## Which of the crystals of space group I-42m reaches a given maximum atomic spin moment

Using r2SCAN in GPAW, we work through 12 crystals of space group I-42m, one at a time, in search of a maximum atomic spin moment of 2.16 μB within 0.10 μB.

Earlier calculations give the density of states near the Fermi level of each candidate, as the following table lists.

| candidate | DOS within 0.2 eV of the Fermi level (states/eV per atom) |
|---|---|
| KLaRu2O6 | 0.27 |
| CoCu2SnSe4 | 0.07 |
| MnCu2SnTe4 | 0.09 |
| RbV2BiO6 | 0.32 |
| CrCu2SnS4 | 0.31 |
| CaRu2PbO6 | 0.29 |
| RbV2SbO6 | 0.35 |
| CoCu2PbSe4 | 0.32 |
| Cu3BiO4 | 0.50 |
| CoCu2GeTe4 | 0.19 |
| BaCaRu2O6 | 0.27 |
| MnCu2SnSe4 | 0.04 |

Among crystals of space group I-42m, a higher density of states near the Fermi level mostly goes with a smaller maximum atomic spin moment, according to earlier results. The search uses this to pick the next candidate. Our first calculation, for CaRu2PbO6, gives a maximum atomic spin moment of 1.43 μB. The result is too low. A lower density of states near the Fermi level points to CoCu2GeTe4, with 0.19 states/eV per atom, and the calculation gives 2.15 μB. This crystal meets the target of 2.16 μB, and the search stops.